Searching among crystals that contain selenium for a given band gap

This section searches 14 crystals that contain selenium for a crystal with a band gap of 1.5 eV, to within 0.1 eV. Each candidate in turn is calculated in VASP 6.6.1 with HSEsol. Relaxation of the crystal structures had been carried out with PBEsol before the present calculations. As a guide, the known mean atomic mass of each candidate is collected in the table that follows.

\begin{tabular}{lr}
\hline
candidate & mean atomic mass (u) \\
\hline
HgPbSe2 (P3m1) & 141 \\
Cd2TeSe (R3m) & 108 \\
Y3BiSe2O4 (Amm2) & 70 \\
HgSn3Te3Se (Amm2) & 127 \\
Zn3BeSeS3 (P3m1) & 48 \\
ZrCdAu6Se6 (R3) & 133 \\
Hg2SeS (P-4m2) & 128 \\
HgPb2SeS2 (P3m1) & 126 \\
Zn3Te2Se (P3m1) & 88 \\
ZnCd3SeS3 (R3m) & 72 \\
MgZn2SeS2 (P3m1) & 50 \\
NbCr2AlSe6 (R3) & 70 \\
MgSe (zinc blende) & 52 \\
HfVSe4 (Cmmm) & 91 \\
\hline
\end{tabular}

Previous results for crystals that contain selenium indicate that a higher mean atomic mass mostly comes with a smaller band gap. Candidates are chosen with this in mind. We begin with HgPbSe2, which gives 1.0 eV. Since the value falls short of the target, the search moves to HgSn3Te3Se, whose mean atomic mass of 127 u is lower. Its result is 0.0 eV. The result for HgSn3Te3Se moved away from the target, against the rule of thumb, so the mean atomic mass is evidently not all that counts. The search therefore continues. Since the value falls short of the target, the search moves to Zn3Te2Se, whose mean atomic mass of 88 u is lower. Its result is 1.5 eV. The crystal sought is therefore this one, found within the tolerance of the target after three runs.